Target band gap in crystals that contain bismuth

Candidates: 13 crystals that contain bismuth. Target band gap 1.870 eV ± 0.070 eV. One calculation per candidate, LDA, PySCF 2.15.1. Crystal structures were relaxed with PBEsol before these calculations.

Mean atomic mass is available for every candidate:

```json
[
  {"candidate": "ErNiBi", "structure": "half-Heusler", "mean atomic mass (u)": 145},
  {"candidate": "KZr2BiO6", "structure": "P4/mmm", "mean atomic mass (u)": 53},
  {"candidate": "Cs3Bi", "structure": "Fm-3m", "mean atomic mass (u)": 152},
  {"candidate": "KBiF6", "structure": "P4_2/mcm", "mean atomic mass (u)": 45},
  {"candidate": "Ba2TaBiO6", "structure": "Pmm2", "mean atomic mass (u)": 76},
  {"candidate": "HoBi", "structure": "rock salt", "mean atomic mass (u)": 187},
  {"candidate": "BaLiBi", "structure": "P6_3/mmc", "mean atomic mass (u)": 118},
  {"candidate": "AgBiTe2", "structure": "R-3m", "mean atomic mass (u)": 143},
  {"candidate": "InBi", "structure": "P4/nmm", "mean atomic mass (u)": 162},
  {"candidate": "Cd2BiBr", "structure": "P3m1", "mean atomic mass (u)": 128},
  {"candidate": "Cs2AgBiCl6", "structure": "Fm-3m", "mean atomic mass (u)": 80},
  {"candidate": "AgBiTe2", "structure": "R3m", "mean atomic mass (u)": 143},
  {"candidate": "In2BiSb", "structure": "P2_1/m", "mean atomic mass (u)": 140}
]
```

The choice of candidates relies on earlier results for crystals that contain bismuth, in which a higher mean atomic mass has mostly come with a smaller band gap. Began with KBiF6, which gives 2.833 eV. Too high, so the search moves to a higher mean atomic mass. Cs2AgBiCl6, with 80 u, gives 1.365 eV. Estimate by straight line: mean atomic mass ≈ 68 u. Next Ba2TaBiO6 (76 u): 1.852 eV. That meets the target of 1.870 eV, so this crystal is the one looked for. Stopped after three runs.